Which biaxial strain in the (001) plane gives SnF4 (I4/mmm) a mean nearest-neighbour distance of 1.963 Å, within 0.001 Å? Runs with r2SCAN+D3(BJ) in VASP are used to find it. Runs are available only at -1.6, -0.8, 0, +0.8 and +1.6 %.

Starting at 0 %, the calculation gives 1.954 Å.
So far the result is too low. Because stretching a crystal usually moves its atoms apart, the search moved to +1.6 %. That run gave 1.965 Å.
The target lies between the results at 0 % and +1.6 %. The next run is at +0.8 %, between them. It gives 1.959 Å.
The search ends without a match. The target of 1.963 Å falls between the results for +0.8 % and +1.6 %. These are adjacent settings. Neither is within the tolerance. +1.6 % comes closest, at 1.965 Å. Interpolating linearly gives about +1.33 %.